Finding the strain along [010] under uniaxial stress that gives FeCoNiPt (Pmmm) a chosen density

Using PET-OMat-S in UPET, we look for the strain along [010] under uniaxial stress that brings the density of FeCoNiPt (Pmmm) to 12.375 g/cm³, within 0.006 g/cm³. You may choose only among -2, -1, 0, +1 and +2 %, since no other settings can be run.

A first calculation at 0 % yields 12.347 g/cm³. To correct a value that is too low, we use the fact that stretching a crystal usually lowers its density. This leads to -1 %, and the run gives 12.376 g/cm³. This meets the tolerance, and the search finishes.